### Tuning the mean nearest-neighbour distance of BaSrZrSnO6 (F-43m) by biaxial strain in the (001) plane

At which biaxial strain in the (001) plane does the mean nearest-neighbour distance of BaSrZrSnO6 (F-43m) come to 2.226 Å, to within 0.001 Å? Calculations with PBEsol in GPAW are used to find out. Only the settings -0.8, 0, +0.8 and +1.6 % can be run.

A first calculation at +1.6 % yields 2.235 Å. So far the value is too high. It is known that stretching a crystal usually moves its atoms apart. The next setting is therefore +0.8 %, which gives 2.230 Å. A straight line through the last two points meets the target at about +0.16 %, so the next run is at 0 %, the nearest available setting. It gives 2.226 Å. Result: 0 %, with 2.226 Å. The target of 2.226 Å is met after three runs.